For Ti (hcp), the biaxial strain in the (0001) plane giving an in-plane stress of -2.45 GPa within 0.30 GPa is located with MACE-MPA-0 calculations in MACE 0.3.16. Only -1, -0.5, +0.5 and +1 % are supported as settings for new runs.

The calculation at -0.5 % yields -1.30 GPa. It is known that more stretching needs more tensile stress. With the current value too high, -1 % was therefore chosen next, and -2.63 GPa was obtained. With this, -2.45 GPa is matched within the tolerance after two runs, and the search is closed. Interpolation between the runs places exactly -2.45 GPa at about -0.932 %.